## Finding the biaxial strain in the (001) plane that gives ZrTi2V2N5 (Immm) the wanted density

Which biaxial strain in the (001) plane gives ZrTi2V2N5 (Immm) a density of 6.03 g/cm³, within 0.01 g/cm³? Calculations with PBE in VASP 6.6.1 settle this. We pick the answer from -0.5, 0, +0.5 and +1 %, because those are the only settings we can run.

Starting at 0 %, we obtain 6.07 g/cm³. The current value is too high. Physics tells us that stretching a crystal usually lowers its density. On that basis we pick +1 % next and get 5.99 g/cm³. The linear estimate from the last two runs points to about +0.50 %, so we run the nearest setting, +0.5 %, and get 6.03 g/cm³. This lies within the tolerance, so the search stops here after three runs.